**Crystals that contain aluminium: picking a crystal with the desired minimum direct gap**

The question is which of these 10 crystals that contain aluminium has a minimum direct gap of 1.40 eV, within 0.20 eV. The minimum direct gap is calculated with PBEsol+D3(BJ) in GPAW, one candidate at a time. All geometries come from an earlier relaxation with PBE.

Every candidate has a known mean atomic mass, shown in the following table.

```
candidate  structure  mean atomic mass (u)
MgAl4SnO8      F-43m                 27.07
AlGaIn2S6         R3                 51.87
Al2BN3        Cmc2_1                 17.80
AlN         wurtzite                 20.49
AlGaIn2O6      P-6m2                 42.23
GaAl3As4          Pm                 56.29
AlInP2         P-4m2                 50.94
Al2O3           R-3c                 20.39
Al3SbAs2          Cm                 58.76
Al2InAs2P       Imm2                 58.27
```

The choice follows a trend seen in earlier results for crystals that contain aluminium: those with a higher mean atomic mass mostly have a smaller minimum direct gap. First up is Al2BN3. Its minimum direct gap comes out at 4.76 eV. To bring the value down, the next candidate has a higher mean atomic mass: AlInP2 (50.94 u). The result is 1.51 eV. That matches the target within the tolerance, so the search stops with this crystal.